Identifying a crystal with the required electronic permittivity among crystals of space group R-3m

The aim is to identify which of 14 crystals of space group R-3m has an electronic permittivity of 8.5, within 0.2. The electronic permittivity is calculated for one candidate at a time, using PBE in VASP. Values of the minimum direct gap from earlier calculations are available for each candidate and are shown in the table below.

| candidate | minimum direct gap (eV) |
|---|---|
| NaYbS2 | 3.3 |
| CdSnF4 | 3.2 |
| CaCN2 | 4.4 |
| CsLuS2 | 2.8 |
| NaYbSe2 | 3.0 |
| Sr2NF | 1.6 |
| Sr2BrN | 2.0 |
| KSbS2 | 1.4 |
| KLi6BiO6 | 1.5 |
| NaYO2 | 4.3 |
| LiTaN2 | 1.9 |
| CsKBr2 | 4.2 |
| KYF4 | 7.2 |
| NaYbTe2 | 2.3 |

Among crystals of space group R-3m, a larger minimum direct gap has mostly been found together with a lower electronic permittivity in earlier results, and the search is directed accordingly.

For CsLuS2, the first crystal considered, the calculation gives 5.1. Since the result falls short of the target, the next candidate should have a smaller minimum direct gap. KSbS2, at 1.4 eV, is selected and yields 8.4. This crystal is therefore the one sought, and the search ends after two runs.